For Ti (hcp), the aim is a volume per atom of 17.14 Å³ within 0.10 Å³. The isotropic strain is varied, and each setting is calculated with LDA in the unnamed code. Only the settings -3, 0, +0.5, +1.5 and +2.5 % were available for the runs.

We begin at 0 %, which yields 16.12 Å³.

With the value too low, the choice of the next setting follows from the fact that a stretched lattice has more volume per atom. Accordingly, +0.5 % is tried next, and it yields 16.36 Å³.

A straight line through the last two runs reaches the target at about +2.13 %. The nearest available setting is +2.5 %, which gives 17.36 Å³.

The values at +0.5 % and +2.5 % lie on opposite sides of the target, so +1.5 % is chosen next. The result is 16.86 Å³.

The target of 17.14 Å³ lies between the results for +1.5 % and +2.5 %. These are neighbouring settings, and neither is within the tolerance, so the search stops without a match. Of the two, +2.5 % is closer, at 17.36 Å³. Drawing a straight line between the results, the target would be reached at about +2.06 %.